Target volume per atom of FeNi (P4/mmm): scan over biaxial strain in the (100) plane

This search looked for the biaxial strain in the (100) plane at which FeNi (P4/mmm) had a volume per atom of 10.545 Å³, within 0.040 Å³. All runs used PBEsol in VASP 6.6.1. The available settings were -1.5, 0, +1.5 and +3 %, and no runs were made at other values.

The search began with a run at +3 % and a result of 11.249 Å³.

So far the value had been too high. It is established that stretching a crystal usually gives it more volume, so 0 % was chosen for the next run, and it gave 10.755 Å³.

Drawing a straight line through the last two results gave about -1.3 % for the target. The run at -1.5 %, the nearest possible setting, gave 10.527 Å³.

The value fell within the tolerance around the target of 10.545 Å³, which ended the search.